Using r2SCAN in the unnamed plane-wave code, we look for the biaxial strain in the (001) plane that gives Y2ScInN4 (Cm) a volume per atom of 13.690 Å³, within 0.030 Å³. Calculations are available only at the following settings: -2, -1, 0, +1 and +2 %.

The first run, at 0 %, gives 13.377 Å³. The value so far is too low. Since stretching a crystal usually gives it more volume, the next setting lies on the side that corrects this, and it is +1 %. It gives 13.544 Å³. A linear estimate from the last two runs places the target near +1.9 %. We take the nearest available setting, +2 %, and obtain 13.702 Å³. The result meets the target of 13.690 Å³ within the tolerance, which ends the search after three runs.